The density of Ga6As5P (Cm) is to reach 4.992 g/cm³, within 0.010 g/cm³, by a suitable choice of biaxial strain in the (001) plane. Calculations with PBE in VASP find it. We may compute the crystal at -2.25, -1.5, -0.75 and 0 % and at no other setting.

At 0 %, the first run gives 4.912 g/cm³.

The value is too low. We know that stretching a crystal usually lowers its density, so -0.75 % is the setting to try, and it yields 4.970 g/cm³.

The last step went the right way but not far enough, so the next run is at -1.5 %, further on. It gives 5.030 g/cm³.

The search ends without a match: -1.5 % and -0.75 % are neighbouring settings whose results bracket 4.992 g/cm³, yet both miss the tolerance. Closest is -0.75 % (4.970 g/cm³). Linear interpolation places 4.992 g/cm³ at about -1.03 %.